NbRuO4 (Cmmm) and strain along [010] under uniaxial stress: a step-by-step search for a wanted density of states near the Fermi level

Suppose we want the density of states near the Fermi level of NbRuO4 (Cmmm) to be 0.744 states/eV per atom, within 0.006 states/eV per atom. At which strain along [010] under uniaxial stress does this happen? We find out through calculations with PBE, run in CP2K 2026.2. The geometry of each crystal was taken from a previous relaxation, which used PBEsol as its method. Only -2.4, -1.2, 0, +1.2 and +2.4 % are available as settings for the runs, and any answer must be chosen from among them.

We begin with a first run at 0 %, which gives 0.678 states/eV per atom. So far the result is too low. With only one point we do not know which way the setting should move, so a second run at -1.2 % follows, giving 0.649 states/eV per atom. From a linear estimate based on the latest two runs, the target should be reached at about +2.7 %. We choose +2.4 % as the nearest setting and obtain 0.745 states/eV per atom. The result lies within the tolerance, which means the search is finished. Reaching 0.744 states/eV per atom took three runs.